The question is which biaxial strain in the (0001) plane brings the density of Ti3Ga (P6_3/mmc) to 5.32 g/cm³ within 0.01 g/cm³. I calculate this with PET-OMat-S in UPET 0.3.1. The available settings are -1.5, -0.75, 0, +0.75 and +1.5 %, and I have no runs between them.

The run at 0 % comes first and gives 5.41 g/cm³. Because stretching a crystal usually lowers its density and the current value is too high, the next setting to try is +1.5 %. It gives 5.32 g/cm³. This falls within the tolerance, so I ended the search.